The search ran over 11 crystals that contain indium, looking for a minimum direct gap of 2.575 eV within 0.090 eV. Candidates were calculated one after another with r2SCAN in VASP. All the crystal structures had been relaxed beforehand with PBEsol, and those were the structures the calculations used.

We already had the mean atomic mass for each candidate, as the table below shows.

\begin{tabular}{lr}
\hline
candidate & mean atomic mass (u) \\
\hline
MgIn2O4 (spinel) & 45.42 \\
Al3Ga4InSb8 (R3m) & 90.55 \\
Al3GaIn2N6 (Cm) & 38.70 \\
Cs2InTlH6 (Fm-3m) & 59.11 \\
AlIn4As5 (I-4m2) & 86.09 \\
AlGaIn2As4 (R3m) & 78.25 \\
YIn2BN4 (I4/mmm) & 48.17 \\
VInO4 (I4\_1/a) & 38.29 \\
Na2ScInF6 (Fm-3m) & 31.97 \\
LuIn2BiO6 (P-3m1) & 70.96 \\
LiIn2AgSe4 (I-4) & 82.54 \\
\hline
\end{tabular}

For crystals that contain indium, earlier results suggested that when the mean atomic mass was higher, the minimum direct gap was mostly smaller. That steered the choice.

First up was Al3GaIn2N6. Its minimum direct gap was 2.116 eV. To bring the value up, the next pick had a lower mean atomic mass. It was Na2ScInF6, whose mean atomic mass was 31.97 u, and the result was 2.652 eV. That matched the target of 2.575 eV, and the search ended after two runs.